Which share of Ni replaced by Pd gives Ni4Si3Ge (Pm) a density of 6.9 g/cm³ within 0.1 g/cm³? Calculations with PET-OMat-S in UPET answer this. Runs are restricted to 0, 25, 50, 75 and 100 %, with no intermediate settings possible.

We start at 75 % and obtain 7.5 g/cm³. This is too high, and one run does not show which way to go. A second run at 100 % gives 7.8 g/cm³. By a linear estimate, the target lies at about 25 %. The next run uses 25 %, the nearest available, and gives 6.9 g/cm³. With the result this close to 6.9 g/cm³, within the tolerance, no further runs are needed. The search took three runs.

All runs described above are listed below in the order they were made.

| share replaced (%) | density (g/cm³) |
|---|---|
| 75 | 7.5 |
| 100 | 7.8 |
| 25 | 6.9 |